The density of crystals of space group R3m: a targeted search

This page records a search among 14 crystals of space group R3m for a density of 3.3 g/cm³ (tolerance 0.2 g/cm³). Each candidate was calculated individually with PBE as implemented in VASP.

Each candidate is listed below together with its known mean atomic mass.

| candidate | mean atomic mass (u) |
|---|---|
| Li2V3MnO8 | 24.97 |
| HgPtAs2 | 136.38 |
| Mg5Zn3S8 | 35.88 |
| Zn3Hg2O5 | 67.73 |
| ZnCdTe2 | 108.25 |
| Mg4SnTeSe4 | 65.94 |
| CaZnFe4O8 | 32.63 |
| Ga2Cu2Pt | 92.32 |
| Na2MoBr3Cl3 | 54.22 |
| Ga2In2Sb3As | 101.16 |
| Al2Ga2InAs5 | 68.28 |
| Al2In3Bi2As3 | 104.11 |
| NaAgBrCl | 61.55 |
| AlSbAsN | 59.42 |

The selection is guided by earlier results for crystals of space group R3m: in these, a higher mean atomic mass mostly goes with a higher density. A first calculation on Mg4SnTeSe4 yields 4.7 g/cm³. To lower the result, a candidate with a lower mean atomic mass is needed. Mg5Zn3S8, at 35.88 u, gives 3.4 g/cm³. This is the crystal that was looked for, and the search concludes after two runs.